Screening crystals that contain zinc for longitudinal speed of sound

Calculations with PET-OMat-S in UPET determine the longitudinal speed of sound of 13 crystals that contain zinc, one at a time, until one comes to 3.95 km/s, within 0.09 km/s. The table lists the known mean atomic mass of every candidate.

| candidate | mean atomic mass (u) |
|---|---|
| LiGd2ZnIn2 (P-6m2) | 102.7 |
| Zn4Te2SeS (P3m1) | 78.5 |
| ZnIn2S4 (P-42m) | 60.5 |
| ZnAg2HgAs2S6 (P1) | 68.7 |
| MgZn3Cd4Te5Se3 (Pm) | 96.6 |
| ZnCo6P4 (P-6m2) | 49.4 |
| Zn5CdSeS5 (P3m1) | 56.5 |
| KZnF3 (cubic perovskite) | 32.3 |
| Zn7CdTe4Se2S2 (Pm) | 81.4 |
| Sr2ZnAsP (Cmc2_1) | 69.3 |
| Zn6TeSe4S (P3m1) | 72.3 |
| HgZnTe2 (R3m) | 130.3 |
| ZnCdO2 (P4/mmm) | 52.4 |

For crystals that contain zinc, earlier results link the mean atomic mass to the longitudinal speed of sound: where the mean atomic mass is higher, the longitudinal speed of sound is mostly lower. The choice of candidates follows this. A first calculation for MgZn3Cd4Te5Se3 yields 3.48 km/s. The result falls short of the target. Zn7CdTe4Se2S2, whose mean atomic mass is lower at 81.4 u, follows and gives 3.91 km/s. This crystal satisfies the target, and no further candidates are needed.